Which biaxial strain in the (0001) plane brings the in-plane stress of TaWO4 (P-6m2) to -5.1 GPa? We accept anything within 0.9 GPa. To find out, we run rVV10 in the unnamed plane-wave code. The catch is that runs exist for -1.5, -0.75, +0.75 and +1.5 % and for nothing in between.

At +0.75 %, the first run gives 4.4 GPa. Right now we are too high. From physics, more stretching needs more tensile stress. So the next run should use -0.75 %. That run gives -4.6 GPa. This meets the target -5.1 GPa within the tolerance. No more runs are needed.